The task is to identify, among 14 crystals that contain gold, one with a density of 9.46 g/cm³ within 0.40 g/cm³. Calculations with LDA in SIESTA are carried out for one candidate at a time. Each candidate's mean atomic mass, known beforehand, is given in the following table.

```
candidate	structure	mean atomic mass (u)
AuPd	P-3m1	151.7
In2AuBiSe2	I-4m2	132.3
AuBiH4	Cmmm	68.3
KAu5	P6/mmm	170.7
AuBiNCl	R3m	113.9
AuPd	P4/mmm	151.7
NiAuSn	I4/mmm	124.8
AuSb4	C2/c	136.8
MnAuS2	R-3m	79.0
CsRb5Au2Ge8	Pmm2	96.0
AuSb2	fluorite	146.8
InAuO2	R-3m	85.9
BeAu	P2_13	103.0
Zr2Au	I4/mmm	126.5
```

The choice among the candidates draws on earlier results for crystals that contain gold, in which those with a higher mean atomic mass mostly also have a higher density.

The first candidate is AuBiNCl, whose density comes out as 10.09 g/cm³. Because the result is too high, a candidate with a lower mean atomic mass followed, namely BeAu with 103.0 u. The calculated value is 13.83 g/cm³. For BeAu, the rule of thumb did not hold: the result moved away from the target. Evidently more than the mean atomic mass is involved, and the search proceeds. Since the value exceeds the target, the next candidate was chosen with a lower mean atomic mass. This is AuBiH4, at 68.3 u, and the result was 9.25 g/cm³. This crystal meets the requirement, and the search is accordingly closed.